### Finding the right pressure for a chosen mean nearest-neighbour distance in InAlN2 (P3m1)

Calculations with r2SCAN, run in VASP 6.6.1, are used here to find the pressure that brings the mean nearest-neighbour distance of InAlN2 (P3m1) to 1.946 Å within 0.001 Å. Here the choice is restricted: a run can be set up at 0, 1.5, 3, 4.5 and 6 GPa, but nowhere else.

The first run, at 6 GPa, gives 1.930 Å. The result so far is too low, and physics points the way: pressure usually brings the atoms closer together. Moving accordingly to 3 GPa gives 1.940 Å. A straight line through the last two runs reaches the target at about 1.2 GPa. The nearest available setting is 1.5 GPa, which gives 1.945 Å. With that, the target of 1.946 Å is met within the tolerance after three runs.